# The mean nearest-neighbour distance of crystals of space group Cmcm: looking for a match

Among 11 crystals of space group Cmcm, the search is for a crystal with a mean nearest-neighbour distance of 2.87 Å, allowing 0.04 Å. Each candidate's mean nearest-neighbour distance is computed in turn with PBE in VASP.

For each candidate, the mean atomic mass is available in advance, as shown here.

\begin{tabular}{lr}
\hline
candidate & mean atomic mass (u) \\
\hline
BaCuO2 & 58.2 \\
Fe2OF3 & 30.8 \\
Ge3Sn & 84.1 \\
LiTaO3 & 47.2 \\
Sn2PbSeS2 & 98.0 \\
InCd2C & 87.9 \\
Na2ZnGe & 46.0 \\
AgBF4 & 32.4 \\
WO3 & 58.0 \\
SrPbO3 & 68.6 \\
FeAgO2 & 48.9 \\
\hline
\end{tabular}

In crystals of space group Cmcm, as earlier calculations show, a higher mean atomic mass mostly coincides with a larger mean nearest-neighbour distance. The search takes this tendency as its guide. The first candidate is FeAgO2, whose mean nearest-neighbour distance comes out as 2.04 Å. The result falls short of the target, and the search turns to a higher mean atomic mass. The choice is Sn2PbSeS2, at 98.0 u, which yields 2.89 Å. With this value close to 2.87 Å, the search has found its crystal after two runs.